I searched for the biaxial strain in the (0001) plane at which the volume per atom of CaSb2O6 (P-31m) is 13.09 Å³, give or take 0.03 Å³, using PET-OMat-S+D3(BJ) in UPET. Runs are possible at -4.5, -3, -1.5 and 0 % and at no setting in between.

I started at -1.5 %, which gave 13.29 Å³.

With the current value too high, and given that stretching a crystal usually gives it more volume, the sensible next step was -4.5 %. It produced 12.91 Å³.

Going by a straight line through the last two points, about -3.1 % should hit the target. The nearest setting, -3 %, gave 13.10 Å³.

Since that falls inside the tolerance, no further runs were needed. In total it took three runs.